## Searching among crystals of space group R-3c that contain oxygen for a given Debye temperature

Here the search runs over 8 crystals of space group R-3c that contain oxygen. The aim is a Debye temperature of 422.8 K, within 20.0 K, and each candidate is calculated separately with PET-MAD-S 1.6 in UPET. Previous calculations provide the mean nearest-neighbour distance for all candidates. They are shown in the table that follows.

```
candidate,mean nearest-neighbour distance (Å)
TaAgO3,2.0728
MgSiO3,1.6826
TeO3,1.9317
MgGeO3,1.7858
WO3,1.8979
SeO3,1.8068
Al2O3,1.8572
SO3,1.6696
```

The choice is guided by what earlier results show for crystals of space group R-3c that contain oxygen: a larger mean nearest-neighbour distance usually comes with a lower Debye temperature.

The search starts with MgSiO3. Its Debye temperature is 669.5 K.

The result lies above the target. We therefore turn to a crystal with a larger mean nearest-neighbour distance, namely SeO3 (1.8068 Å), and obtain 802.6 K.

Contrary to the rule of thumb, SeO3 lies further from the target. Evidently the mean nearest-neighbour distance is not the whole story, and we continue. To bring the value down, we move to a larger mean nearest-neighbour distance and take TeO3, at 1.9317 Å. The calculation gives 600.1 K.

By a linear estimate the target should lie at a mean nearest-neighbour distance of about 2.0411 Å. No remaining candidate is closer than TaAgO3, at 2.0728 Å, and its result is 429.4 K.

This crystal is therefore the one we were looking for.